# Crystals of space group Pm: selection by formation energy

Question: which of 10 crystals of space group Pm has a formation energy of -1.551 eV/atom, within 0.050 eV/atom? The formation energy is calculated with r2SCAN+rVV10 in the unnamed plane-wave code, one candidate at a time. Known mean atomic mass of the candidates:

```
candidate      mean atomic mass (u)
In2Bi2Te3S3                  112.66
Ga2Bi2Te3S3                  103.64
MoSnSeS3                      64.97
Ni2PdRuSi2Ge2                 65.79
Ge3PbSe4                      92.62
WMo3O12                       41.48
Al2Bi2Te3S3                   95.09
NiRuSiGe                      65.12
Ge2Sn2TeSe2S                  87.54
Bi3SbTe6                     151.43
```

For crystals of space group Pm, earlier results indicate that the formation energy is mostly higher when the mean atomic mass is higher. This is used to select candidates.

First, Ni2PdRuSi2Ge2 is calculated, giving -0.432 eV/atom. Too high. Moving to a lower mean atomic mass, MoSnSeS3 (64.97 u) is calculated next and gives -0.441 eV/atom. This is too high, so a crystal with a lower mean atomic mass is next: WMo3O12, with a mean atomic mass of 41.48 u. It gives -2.117 eV/atom. The closest result was that of WMo3O12, -2.117 eV/atom. By the computed values and the search rule, the wanted mean atomic mass lies between 41.48 u and 64.97 u. The list of untried candidates contains none in this range, and the search ends here without a match.